We have 16 crystals that contain phosphorus and want one whose density is 5.40 g/cm³, give or take 0.30 g/cm³. The density is calculated with GPAW 26.7.0 at the PBEsol level, one crystal at a time.

The following table gives the mean atomic mass of each candidate. These values are already known.

```
candidate	mean atomic mass (u)
CsAgP2S6 (Imm2)	49.51
MgSiP2 (Pna2_1)	28.58
Ta2Nb4AsP5 (Cm)	80.28
B2PN (P3m1)	16.65
MgPbP2 (I-42d)	73.36
In6As5P (Pm)	91.21
KSnPBr2 (P-6m2)	69.72
TaP (wurtzite)	105.96
TaNbP2 (Pc)	83.95
ZnSnBiP (I2_12_12_1)	106.01
Sr3BiP (Pm-3m)	100.56
K4CdAsP (R3m)	53.53
CuGeP2 (R3m)	49.53
In4As3P (Amm2)	89.38
CaLiNiP2 (I-4m2)	33.53
LiCu4As2P (P4/mmm)	55.24
```

Earlier results for crystals that contain phosphorus show that those with a higher mean atomic mass mostly have a higher density. We use this to guide our choice.

1. The first candidate is TaP. Its density comes out as 9.43 g/cm³.
2. Too high. Following the rule of thumb, we move to a lower mean atomic mass and try LiCu4As2P (55.24 u), which gives 4.81 g/cm³.
3. A linear estimate from the last two results suggests a mean atomic mass of about 61.72 u. Among those left, KSnPBr2 is nearest at 69.72 u. Its result is 3.66 g/cm³.
4. For KSnPBr2, the result moved away from the target, not towards it. The mean atomic mass clearly does not tell the whole story, so the search goes on. Since the value is too low, we look for a higher mean atomic mass. In6As5P has 91.21 u, and its result is 5.49 g/cm³.

The result is near enough to 5.40 g/cm³, and this crystal is the one we wanted.